# The share of S replaced by Te that gives NbWS4 (single layer) a chosen formation energy

For NbWS4 (single layer), the aim is to locate the share of S replaced by Te at which the formation energy equals −0.62 eV/atom within 0.03 eV/atom. The runs below were done with PBEsol in GPAW. Calculations for this entry are available only at 0, 25, 50 and 75 %.

At 0 %, the starting point, the calculation yields −1.01 eV/atom.

The opening run sat at the end of the available range and fell short of the target. Only one direction is left to try, so 50 % follows, with a result of −0.63 eV/atom.

The answer is therefore 50 %, with a value of −0.63 eV/atom, reached in two runs.